# Setting the minimum direct gap of ScNbO4 (P2/c) by varying the strain along [001] under uniaxial stress

The target is a minimum direct gap of 3.87 eV for ScNbO4 (P2/c), with a tolerance of 0.01 eV. The setting to be varied is the strain along [001] under uniaxial stress. All runs use AK13 in VASP 6.6.1. The crystal structures had been relaxed beforehand with r2SCAN. The choice of setting is limited. A run can be made at -2, -1, 0, +1 and +2 % only.

The first run, at 0 %, gives 3.81 eV. The value is too low, but one run gives no direction. A further run at -1 % is needed. It yields 3.84 eV. A linear estimate from the last two results points to about -2.0 %. We take the closest setting, -2 %, and obtain 3.87 eV. This lies within the tolerance of the target, so the search ends.